**The strain normal to the plane of IrO2 (rutile) as a function of biaxial strain in the (110) plane**

We seek the biaxial strain in the (110) plane that brings the strain normal to the plane of IrO2 (rutile) to 0.6 %. The tolerance is 0.1 %. Calculations use PBEsol in VASP 6.6.1. Calculations are available only at -2, -1, +1 and +2 %.

Run one uses -2 % and gives 1.2 %. The value so far is too high. Since a crystal that is stretched in a plane usually gets thinner across it, the next run uses -1 %. It gives 0.6 %. This value is close enough to 0.6 %. The search is complete after two runs.